Among 14 crystals that contain selenium, we searched for one with a density of 8.5 g/cm³ to within 0.2 g/cm³. Each candidate was calculated in turn with vdW-DF-cx as implemented in SIESTA.

The candidates and their known mean atomic mass are listed below.

| candidate | mean atomic mass (u) |
|---|---|
| MgIn2Se4 (R-3m) | 81.40 |
| MgHgTeSe (R3m) | 107.87 |
| CoPb2TeSe2 (P3m1) | 126.48 |
| Mg2SeS (R3m) | 39.91 |
| GePbSeS (R3m) | 97.72 |
| PtSnSe3S (Pm) | 97.13 |
| ScGeSbSe4 (R3m) | 79.32 |
| MgZnSeS (P3m1) | 50.18 |
| HgSnTeSe (P4/mmm) | 131.47 |
| ZrPd4Te5Se5 (P3m1) | 103.32 |
| Si2Ge2Se7S (Cm) | 65.52 |
| WSeS (Cm) | 98.29 |
| Ga3InTe2Se2 (P3m1) | 92.14 |
| In4TeSeS2 (Cm) | 91.25 |

In earlier results for crystals that contain selenium, crystals whose mean atomic mass is higher mostly have a higher density. We rely on this trend when selecting candidates. We started with PtSnSe3S, which gave 7.1 g/cm³. The value was too low. The next candidate, CoPb2TeSe2, has a higher mean atomic mass of 126.48 u, and it gave 8.6 g/cm³. It is therefore the crystal that was looked for. The search required two runs.